Among 12 crystals of four elements, the search looks for one whose elastic constant C44 comes to 27.72 GPa, give or take 2.00 GPa, calculating candidates one by one with SevenNet-l3i5 in SevenNet 0.13.0.

The table below gathers the volume per atom of each candidate, taken from earlier calculations.

\begin{tabular}{lrr}
\hline
candidate & structure & volume per atom (Å³) \\
\hline
Na2LiAsO4 & P-6m2 & 12.1 \\
La6ZnSiC2 & P4/mmm & 27.6 \\
ScGa3Cu4O8 & P-3m1 & 11.8 \\
Ni3PtSi2Ge2 & P4mm & 13.3 \\
Zr2Hf2TiS10 & R-3m & 18.8 \\
La2TiZnO6 & Fm-3m & 12.4 \\
MgZnAgSi & F-43m & 16.9 \\
Zn2AuPtGe2 & R-3m & 18.8 \\
CaHfSO2 & P4/mmm & 17.2 \\
BaSr2Hf3O9 & P4/mmm & 14.4 \\
Li2NbVO6 & P4/m & 10.9 \\
Ni2Pt2SiGe & P3m1 & 14.3 \\
\hline
\end{tabular}

Earlier results for crystals of four elements offer a useful guide: among them, a larger volume per atom mostly goes with a lower elastic constant C44. That pattern shapes the choice of which candidate to try.

The calculation begins with La6ZnSiC2 and returns 18.75 GPa. Being too low, the result points towards a smaller volume per atom, so Zr2Hf2TiS10 is tried next. Its volume per atom is 18.8 Å³, and it yields 28.23 GPa. This result is close enough to the target of 27.72 GPa, which makes this crystal the one sought.